Finding the biaxial strain in the (110) plane that gives CdSe (zinc blende) the wanted band gap

At which biaxial strain in the (110) plane does the band gap of CdSe (zinc blende) reach 0.29 eV, within 0.01 eV? I answer this question with PBEsol calculations in GPAW. I can only run the calculation at the following settings: 0, +0.8, +1.6 and +2.4 %.

My first run is at 0 %. The result is 0.48 eV. At the extreme setting I started from, the result was too high. With just one direction left open, +1.6 % is next, and it gives 0.36 eV. From the last two runs, a straight line suggests about +2.53 %. I take +2.4 %, the nearest available setting, which gives 0.29 eV. This result lies within the tolerance of the target value, so no further run is needed.

The following table gives all of these runs in the order in which I made them.

```
strain (%),band gap (eV)
0,0.48
1.6,0.36
2.4,0.29
```